The task is to find the pressure at which the band gap of YPtSb (half-Heusler) reaches 0.31 eV, within 0.01 eV. Calculations with PBEsol in CP2K answer this. Calculations are available only at 0, 0.5, 1, 1.5 and 2 GPa.

Run 1 is at 0 GPa and gives 0.28 eV. The first run used an extreme setting. Its value was too low. Only settings on one side remain. The next run uses 0.5 GPa. It gives 0.31 eV. The target of 0.31 eV is reached within the tolerance. The search ends after two runs.